Using PBE in SIESTA, we calculate the minimum direct gap of 14 crystals of space group P6_3mc one at a time until one reaches 3.29 eV, within 0.20 eV.

The table lists the mean nearest-neighbour distance of every candidate, taken from earlier calculations.

| candidate | mean nearest-neighbour distance (Å) |
|---|---|
| BaIn2SbP | 2.9097 |
| Mg6SiO8 | 1.8583 |
| LiCoO2 | 1.9687 |
| CdS | 2.5721 |
| Zn3Te2Se | 2.5742 |
| PH4F | 1.5124 |
| SiGe6O8 | 1.8670 |
| CdPbSeS | 2.7142 |
| CdHClO | 1.7623 |
| Cd3Te2Se | 2.7597 |
| H4NF | 1.1648 |
| ZrSiO4 | 1.6966 |
| BaGeO3 | 2.1438 |
| NaSnP | 2.7551 |

Earlier results on crystals of space group P6_3mc point to a trend: where the mean nearest-neighbour distance is larger, the minimum direct gap is mostly smaller. This trend guides the choice.

The first candidate is CdHClO. It gives 2.47 eV. Since the value lies below the target, we move to a smaller mean nearest-neighbour distance and take PH4F, at 1.5124 Å. It yields 5.97 eV. A straight line through the last two results puts the target at a mean nearest-neighbour distance of about 1.7038 Å. Of the candidates left, ZrSiO4 comes nearest (1.6966 Å), and it gives 5.31 eV. The three runs do not produce a match. We expect the wanted crystal to have a mean nearest-neighbour distance between 1.6966 Å and 1.7623 Å, based on the results so far and the guiding rule, yet no untried candidate falls between these values. The closest result remains 2.47 eV, for CdHClO.